We're searching for the pressure that gives Cr3Si (Pm-3n) a density of 6.886 g/cm³, plus or minus 0.020 g/cm³, by running optB88-vdW in VASP 6.6.1 at several settings. Runs exist for 0, 4, 8 and 16 GPa. Those are the only settings we can pick from.

Starting at 16 GPa, the result is 7.087 g/cm³. The value so far is too high. We know that pressure raises the density, so the next setting should lie on the side that corrects this. That points to 4 GPa, which gives 6.799 g/cm³. Using a straight line through the two latest runs, we'd expect the target at about 7.6 GPa. We run the nearest setting, 8 GPa, and get 6.899 g/cm³. So the result falls within the tolerance, and the search is finished after three runs.